Exercise: at which biaxial strain in the (100) plane does the strain normal to the plane of Rb2GeS3 (C2/m) reach -0.26 %, within 0.05 %? We answer this with calculations using PBE in GPAW 26.7.0. Only the following settings can be computed: -1, -0.5, +0.5 and +1 %.

We start at -0.5 %. The result is 0.24 %. We have a value that is too high. It is known that a crystal that is stretched in a plane usually gets thinner across it. This points to +1 % as the next setting. That run gives -0.45 %. By a linear estimate, the target is reached at about +0.59 %. We take +0.5 %, the nearest setting. The run gives -0.23 %. This is within the tolerance, so the search ends.

The next table sums up every run described above. The order is the order of the runs.

\begin{tabular}{lr}
\hline
strain (\%) & normal strain (\%) \\
\hline
-0.5 & 0.24 \\
1 & -0.45 \\
0.5 & -0.23 \\
\hline
\end{tabular}